At what share of P replaced by As does the mean nearest-neighbour distance of Al2PN (P3m1) come to 2.0070 Å, within 0.0010 Å? The runs below, done with LDA in CP2K 2026.2, answer this. I should say that runs are possible at 0, 33.3, 66.7 and 100 % and at nothing in between.

The first run was at 100 %, with a result of 2.0299 Å. Next comes 33.3 %, with a result of 2.0143 Å. The reason for this choice is that the first run, at an end of the available settings, gave a value that was too high, which leaves only one side open.

Drawing a straight line through the last two results puts the target at roughly 2 %. The closest setting I could use was 0 %, and it gave 2.0067 Å. This result is close enough to 2.0070 Å, so no further runs are needed. The search took three runs in total.

The runs described so far are listed below in the order they were made.

```
share replaced (%),mean nearest-neighbour distance (Å)
100,2.0299
33.3,2.0143
0,2.0067
```